# Setting the density of Ba2CaOsO6 (Fm-3m) by means of biaxial strain in the (111) plane

The target is a density of 6.76 g/cm³ for Ba2CaOsO6 (Fm-3m), with a tolerance of 0.01 g/cm³. The setting varied is the biaxial strain in the (111) plane. Each run uses PBEsol in GPAW. Calculations are available only at 0, +0.75, +1.5 and +2.25 %.

A first calculation at 0 % yields 6.94 g/cm³. A result that is too high calls for a change of setting. The change is chosen because stretching a crystal usually lowers its density. +1.5 % is taken next. It yields 6.82 g/cm³. A linear estimate gives about +2.25 %. The run is made at +2.25 %, as close as the settings allow. The result is 6.76 g/cm³. The tolerance is met. The search took three runs in total.